At which thickness of a film with (10-10) faces does the mean nearest-neighbour distance of GaN (wurtzite) come to 1.8436 Å, within 0.0030 Å? This is determined below with PBEsol in the unnamed code. The settings considered here are restricted to 5.5, 8.3, 11 and 13.8 Å.

At 13.8 Å, a value of 1.9023 Å is obtained. Since the result at the outermost setting already exceeded the target, only settings on one side were left. The calculation was then repeated with 11 Å, which gave 1.8914 Å. Since the target was approached but not reached, the setting is moved further, to 8.3 Å, resulting in 1.8739 Å. The change was in the correct direction but insufficient. A run further on, at 5.5 Å, yields 1.8438 Å. The result is therefore sufficiently close to the target of 1.8436 Å, and no further runs were needed.